We seek, among 13 crystals that contain ruthenium, a crystal with a density of states near the Fermi level of 0.261 states/eV per atom to within 0.030 states/eV per atom. Each candidate is calculated in turn with r2SCAN, using GPAW 26.7.0. All structures had first been relaxed with PBEsol, and the present calculations were carried out on these relaxed structures.

For guidance we have the mean atomic mass of each candidate, which is known in advance and given in the following table.

```
candidate	mean atomic mass (u)
Co2Ni3PdRu2 (Pmm2)	75.31
NbRu (P4/mmm)	96.99
NbRu2Mo (P4/mmm)	97.75
NiPd2RuGe2 (P-6m2)	86.31
NbAlRu2 (Heusler)	80.51
LaRu3Si2 (P6/mmm)	83.05
NbRu (WC type)	96.99
NiRuSi4 (P4/mmm)	45.35
Al2RhRu (P4/mmm)	64.49
TiVMnRu (P4mm)	63.70
Ti2Al3IrRu4 (P4mm)	77.32
ZrRuAs (P-62m)	89.07
NbRuMo2 (Heusler)	96.47
```

The candidates are chosen with a rule drawn from earlier results for crystals that contain ruthenium, in which those with a higher mean atomic mass have mostly shown a higher density of states near the Fermi level. For the first candidate, LaRu3Si2, the density of states near the Fermi level is found to be 0.836 states/eV per atom. The value is above the target, and the next candidate is therefore TiVMnRu, whose mean atomic mass of 63.70 u is lower. Its result is 0.254 states/eV per atom. This meets the target 0.261 states/eV per atom within the tolerance, and the search among the crystals concludes after two runs.